Goal: among 11 crystals of space group I-4, find one with an effective electron mass of 1.13 mₑ within 0.02 mₑ. The effective electron mass is computed with PBE in GPAW for one candidate after another. I collected the band gap of the candidates from earlier calculations in the following table.

| candidate | band gap (eV) |
|---|---|
| HfSnS4 | 1.4 |
| ZnGa2Te4 | 1.0 |
| CaTiSnPbO6 | 2.5 |
| Zn2WMoO8 | 2.6 |
| AlGaCu2S4 | 1.0 |
| Ag2GePbSe4 | 0.5 |
| Li2CdSiTe4 | 1.7 |
| AlGaCu2Te4 | 0.5 |
| ScAlCdTe4 | 1.2 |
| AlGaCu2Se4 | 0.4 |
| Ga2HgSe4 | 0.9 |

For crystals of space group I-4, earlier results link a larger band gap to a larger effective electron mass in most cases. That guided which candidate I took.

For ZnGa2Te4, the first candidate, I get 0.11 mₑ. Since the result is below the target, I picked a crystal with a larger band gap: CaTiSnPbO6, at 2.5 eV. It gives 0.60 mₑ. That is too low, so the next candidate should have a larger band gap. I chose Zn2WMoO8, whose band gap is 2.6 eV. It gives 1.12 mₑ. The result meets the target value 1.13 mₑ, so this is the crystal I was looking for.